The defect formation energy of hydrogen interstitials in crystals that contain tin: locating a crystal with a wanted value

The question is which of 15 hydrogen interstitials in crystals that contain tin has a defect formation energy of 0.315 eV, within 0.030 eV. It is answered by calculating the defect formation energy of the candidates one by one, with PET-OMAD-S in UPET 0.3.1.

For each candidate, the maximum shift of a host atom has been calculated before. The values are as follows.

| candidate | crystal structure | defect | max. shift of a host atom (Å) |
|---|---|---|---|
| SnSb | rock salt | H interstitial, cell of 33 atoms | 0.29 |
| Si3Ge4Sn | Amm2 | H interstitial, cell of 33 atoms | 0.49 |
| SnS2 | Fd-3m | H interstitial, cell of 25 atoms | 0.16 |
| SiGe2Sn | Pmm2 | H interstitial, cell of 33 atoms | 0.51 |
| Si2Ge7Sn5 | R3m | H interstitial, cell of 43 atoms | 1.96 |
| Si3Ge2Sn | Imm2 | H interstitial, cell of 31 atoms | 0.58 |
| SnO2 | P4_2/mnm | H interstitial, cell of 25 atoms | 0.35 |
| SiGe5Sn6 | Cm | H interstitial, cell of 25 atoms | 0.61 |
| SnPb2Se3 | P2/m | H interstitial, cell of 25 atoms | 0.33 |
| GaCu6Sn | P-6m2 | H interstitial, cell of 25 atoms | 0.05 |
| Si2GeSn | P3m1 | H interstitial, cell of 33 atoms | 0.69 |
| SiGe4SnN8 | Pm | H interstitial, cell of 29 atoms | 0.41 |
| AuSn4 | C2/c | H interstitial, cell of 31 atoms | 0.40 |
| Si2Ge2SnC | P3m1 | H interstitial, −2% biaxial strain in the (0001) plane, cell of 55 atoms | 0.58 |
| Si4Ge5Sn | I-4 | H interstitial, cell of 41 atoms | 0.49 |

In earlier results for hydrogen interstitials in crystals that contain tin, crystals with a larger maximum shift of a host atom mostly showed a higher defect formation energy. Candidates are therefore picked with this trend in mind.

A value of 0.808 eV is obtained for the H interstitial in SnSb, the first candidate. A smaller maximum shift of a host atom should bring the value down, so the H interstitial in GaCu6Sn is chosen, with 0.05 Å. Its result is 0.296 eV. Since the result is close enough to the target, 0.315 eV, this crystal is taken as the answer.